## Search among crystals of space group I4/mmm for a given volume per atom

Which of 10 crystals of space group I4/mmm has a volume per atom within 0.30 Å³ of 15.96 Å³? Candidates are calculated one by one with PBE+U in VASP.

Known values of mean atomic mass for all candidates are listed here.

| candidate | mean atomic mass (u) |
|---|---|
| EuCd8Ag4 | 114.06 |
| Rb3CoF6 | 42.93 |
| Rb2FeCuF6 | 40.43 |
| Ba3Ni2O5F2 | 53.95 |
| Cs3CoF6 | 57.17 |
| V2PbF8 | 41.92 |
| Na2CaV2O7 | 24.99 |
| K3CoF6 | 29.02 |
| MnFe6Ge2O9 | 37.74 |
| Rb2NaMnF6 | 36.29 |

Earlier results for crystals of space group I4/mmm show that those with a higher mean atomic mass mostly have a larger volume per atom. This guides the choice of the next candidate.

The first candidate is Rb3CoF6, with a volume per atom of 19.34 Å³.

The value exceeds the target, so the search moves to a lower mean atomic mass. Na2CaV2O7, at 24.99 u, gives 11.86 Å³.

Joining the two most recent results by a straight line indicates a mean atomic mass of about 34.82 u. Among those left, Rb2NaMnF6 (36.29 u) lies nearest and gives 16.05 Å³.

This is within the tolerance. The search ends after three runs with this crystal.